This part asks at which biaxial strain in the (001) plane the minimum direct gap of YAl3O6 (C2/m) comes to 5.678 eV, with a tolerance of 0.010 eV. To answer this, calculations were run with r2SCAN in GPAW 26.7.0. Only a fixed set of settings is available for the runs, namely -3.6, -2.4, -1.2 and 0 %.

The search starts at 0 %, where the result is 5.418 eV.

Since the first result was too low and it came from the setting at the very end of the range, the search had to move in the only direction left. This led to −2.4 %, which gave 5.649 eV.

The direction was right, but the step was not large enough, so −3.6 % is tried next and gives 5.680 eV.

The result is within the tolerance, so the search is complete after three runs.

If the runs are interpolated, the setting for exactly 5.678 eV comes out as about −3.52 %.